**Finding the strain along [11-20] under uniaxial stress at which SiGe2Sn (P3m1) reaches a given mean nearest-neighbour distance**

At which strain along [11-20] under uniaxial stress does the mean nearest-neighbour distance of SiGe2Sn (P3m1) reach 2.4476 Å, within 0.0008 Å? Calculations with LDA in VASP answer this. We can run at -3, -1.5, 0, +1.5 and +3 % and at no other setting.

The first run, at +1.5 %, gives 2.4559 Å.
The value so far is too high. Since stretching a crystal usually moves its atoms apart, the next setting is 0 %, which gives 2.4540 Å.
Right direction, too short a step. Going on to −1.5 % gives 2.4473 Å.
That is within tolerance, so no further run is needed. The search took three runs.
Between the runs, an interpolation puts exactly 2.4476 Å near −1.43 %.